To find which of 13 crystals of space group Cmmm that contain oxygen came to a bulk modulus of 203 GPa, within 3 GPa, candidates were calculated singly in UPET with PET-OMat-S. The following table lists the volume per atom of every candidate, as obtained in earlier calculations.

```
candidate,volume per atom (Å³)
NbRuO4,11.55
HfV3O8,10.90
MnGeO4,9.72
Ir3RuO8,10.88
BiSbO4,14.74
HfSiO4,10.34
VGeO4,10.04
Ta3VO8,11.99
NbCrO4,11.39
HfGeO4,11.26
MnSnO4,11.19
TaV3O8,10.89
HfSnO4,12.68
```

For crystals of space group Cmmm that contain oxygen, earlier results indicated that the bulk modulus was mostly lower where the volume per atom was larger. This rule guided the search.

1. NbCrO4 was calculated first. Its bulk modulus was 196 GPa.
2. The result was too low, so a crystal with a smaller volume per atom was taken next: HfGeO4, whose volume per atom is 11.26 Å³. It gave 206 GPa.

As this crystal met the target of 203 GPa, it was taken as the result of the search.